# Crystals that contain sulfur: looking for a chosen minimum direct gap

The aim is to find, among 12 crystals that contain sulfur, one whose minimum direct gap is 1.18 eV to within 0.07 eV. Each candidate is calculated in turn with SCAN, using GPAW 26.7.0. The geometries come from an earlier relaxation with r2SCAN. The table below lists the mean atomic mass of each candidate, which is already known.

| candidate | structure | mean atomic mass (u) |
|---|---|---|
| Zn3CdS4 | P-4m2 | 54.60 |
| HfS2 | Pca2_1 | 80.87 |
| ZrS2 | Pca2_1 | 51.78 |
| ZnPbS2 | P-4m2 | 84.17 |
| CdPbSeS | P3m1 | 107.66 |
| ScAg2SbS4 | P2/m | 63.84 |
| Na2GaInS4 | I-4 | 44.85 |
| Ta3VS10 | Amm2 | 65.31 |
| HfTiS4 | P2_1/m | 59.10 |
| ScAgS2 | P3m1 | 54.24 |
| ZnBeTeS | Cm | 58.51 |
| Mg2AlCuS4 | I-42m | 33.42 |

In earlier results for crystals that contain sulfur, the ones whose mean atomic mass is higher mostly have a minimum direct gap that is smaller, so the mean atomic mass is a useful guide here.

The search begins with Ta3VS10. Its minimum direct gap is 0.63 eV.

Too low a value calls for a lower mean atomic mass. The candidate ZrS2, with 51.78 u, is calculated next and gives 1.48 eV.

A straight line through the last two results puts the target at a mean atomic mass of about 56.56 u. Of the candidates left, ZnBeTeS comes nearest (58.51 u), and it gives 2.16 eV.

The result for ZnBeTeS moved away from the target, against the rule of thumb, so the mean atomic mass is clearly not all that counts. We carry on with the search. Being too high, this points towards a higher mean atomic mass. The candidate ScAg2SbS4, with a mean atomic mass of 63.84 u, gives 1.22 eV.

That fits the target of 1.18 eV, so this crystal is the answer.